At which pressure does the lattice parameter a of AgPbBrO (P4/nmm) come to 3.9011 Å? The tolerance is 0.0030 Å. Runs are done with r2SCAN+rVV10 in the unnamed plane-wave code. Calculations can be done for 0, 1, 2, 3 and 4 GPa and for no other settings.

The first run is at 0 GPa. It gives 3.9140 Å. Current value: too high. Since pressure usually shortens the lattice parameters, the search moves toward 1 GPa. The run at 1 GPa gives 3.9024 Å. The target was 3.9011 Å. This result is within the tolerance. No further runs are needed.